Which pressure gives BaSrTi2O6 (P4/mmm) a lattice parameter a of 5.5777 Å, within 0.0030 Å? Calculations with PBE in VASP 6.6.1 will tell us. Before guessing, remember that the setting can only be 0, 1.5, 3 and 6 GPa, because those are the runs we are able to do.

We start at 1.5 GPa and get 5.6260 Å. So far the result is too high. We know that pressure usually shortens the lattice parameters. That points us to 3 GPa, which comes out at 5.6100 Å. From a linear estimate based on the last two runs, the target should be near 6.0 GPa, so the next run is at 6 GPa, the nearest available, giving 5.5797 Å. Here the result is inside the tolerance, and the search is done after three runs.